## Selection of crystals of space group Cmmm that contain oxygen by band gap

The objective is to find, among 13 crystals of space group Cmmm that contain oxygen, a crystal whose band gap is 2.0 eV within 0.2 eV. Each candidate is calculated separately with TPSS in VASP. All crystal structures had been relaxed with r2SCAN before the present calculations were made.

The mean atomic masses of the candidates are known beforehand and are tabulated below.

```json
[
  {"candidate": "WMoO6", "mean atomic mass (u)": 46.97},
  {"candidate": "ZnCdO2", "mean atomic mass (u)": 52.45},
  {"candidate": "NbRuO4", "mean atomic mass (u)": 43.00},
  {"candidate": "SiGeO4", "mean atomic mass (u)": 27.45},
  {"candidate": "WSO6", "mean atomic mass (u)": 38.99},
  {"candidate": "IrWO4", "mean atomic mass (u)": 73.34},
  {"candidate": "Ba2SrZr2SnO9", "mean atomic mass (u)": 53.83},
  {"candidate": "BaSr2Zr2SnO9", "mean atomic mass (u)": 50.51},
  {"candidate": "InWO4", "mean atomic mass (u)": 60.44},
  {"candidate": "WTeO6", "mean atomic mass (u)": 50.93},
  {"candidate": "CaZnO2", "mean atomic mass (u)": 34.36},
  {"candidate": "MgZnO2", "mean atomic mass (u)": 30.42},
  {"candidate": "IrRuO4", "mean atomic mass (u)": 59.55}
]
```

Previous results for crystals of space group Cmmm that contain oxygen suggest that a higher mean atomic mass is mostly accompanied by a smaller band gap. The next candidate is chosen on this basis.

The search begins with NbRuO4. Its band gap is calculated as 0.0 eV.

The result lies below the target, so SiGeO4 is taken next because of its lower mean atomic mass of 27.45 u. It gives 3.4 eV.

A straight line through the last two results puts the target at a mean atomic mass of about 33.85 u. Of the remaining candidates, CaZnO2 comes nearest (34.36 u), and it gives 1.9 eV.

The target is met by CaZnO2, at 1.9 eV. In total, three runs were required.